The effective electron mass of crystals with the spinel structure: finding a match to a target

With LDA in SIESTA, the effective electron mass of 8 crystals with the spinel structure is calculated in turn to find one within 0.009 mₑ of 0.337 mₑ. The crystal structures come from an earlier relaxation with PBE.

Known values of band gap from earlier calculations:

| candidate | band gap (eV) |
|---|---|
| In2CdO4 | 0.75 |
| Sc2CdO4 | 2.62 |
| Al2CdSe4 | 1.16 |
| Y2CdSe4 | 0.47 |
| Ga2CdO4 | 1.47 |
| CdAl2O4 | 2.62 |
| ZnIn2O4 | 1.08 |
| Sc2ZnO4 | 2.93 |

Among crystals with the spinel structure, a larger band gap mostly goes with a larger effective electron mass, according to earlier results. The search uses this.

For ZnIn2O4, the first candidate, the effective electron mass is 0.160 mₑ.

The value is too low, so Sc2CdO4 is tried next for its larger band gap of 2.62 eV. It gives 0.341 mₑ.

The search therefore ends here with the crystal sought.